Question: which of the 12 crystals that contain tellurium reaches a volume per atom of 12.42 Å³, within 0.70 Å³? It is answered by calculating one candidate at a time with LAK in VASP.

The table gives the known mean atomic mass of the candidates:

```
candidate  structure  mean atomic mass (u)
CaTe       rock salt                 83.84
BiTe       rock salt                168.29
Zn2TeSe          R3m                 84.33
Pb2TeO5         C2/m                 77.75
Cd2TeSe         P3m1                107.85
Sr2TeS          R-3m                 83.72
AlCuTe2          R3m                 86.43
MgTe        wurtzite                 75.95
CdHg2Te3        P3m1                149.40
Zn6WTeN8          Pm                 50.99
Zr6FeTeS         P-6                 84.76
Zr6FeTe2       P-62m                 95.38
```

To choose the next candidate, use the trend seen earlier for crystals that contain tellurium: those with a higher mean atomic mass mostly have a larger volume per atom.

First comes MgTe. Its volume per atom is 34.67 Å³.

That is too high, so a crystal with a lower mean atomic mass comes next: Zn6WTeN8, with a mean atomic mass of 50.99 u. It gives 12.91 Å³.

Match found. The search is complete after two runs.